For BAs (zinc blende), the pressure was sought at which the band gap equals 1.705 eV to within 0.005 eV, using VASP with mBJ. The geometries were taken from an earlier relaxation with PBEsol. No settings other than 0, 3, 6, 9 and 12 GPa are accessible in the calculations.

An initial calculation at 0 GPa resulted in 1.758 eV. A value that was too high was obtained with the first run, which used an extreme setting. Settings on one side only are left to be tried. 3 GPa was run next and yielded 1.731 eV. A linear estimate from the last two results places the target near 5.9 GPa. The closest available setting is 6 GPa, which gave 1.703 eV. This lies within the tolerance, and the search was completed.